This search targets a lattice parameter c of 10.0911 Å (within 0.0300 Å) for Cs2CuAsBr6 (P4/mmm) by varying the pressure. All runs use PBEsol in VASP. Only the settings 0, 1.5, 3 and 6 GPa could be computed, so the answer has to be chosen from among them.

At 0 GPa, the first calculation yields 10.7610 Å. At this point my result was too high. It is known that pressure usually shortens the lattice parameters, so the next setting I chose was 1.5 GPa, and it yielded 10.4954 Å.

A straight line through the last two runs reaches the target at about 3.8 GPa. The nearest available setting is 3 GPa, which gives 10.3291 Å. A linear estimate from the last two points gives about 5.1 GPa. I therefore run at 6 GPa, the nearest available setting, and get 10.1051 Å. This is close enough to 10.0911 Å to meet the tolerance, and I stopped there.

Below, the runs appear in the order of their execution.

| pressure (GPa) | c (Å) |
|---|---|
| 0 | 10.7610 |
| 1.5 | 10.4954 |
| 3 | 10.3291 |
| 6 | 10.1051 |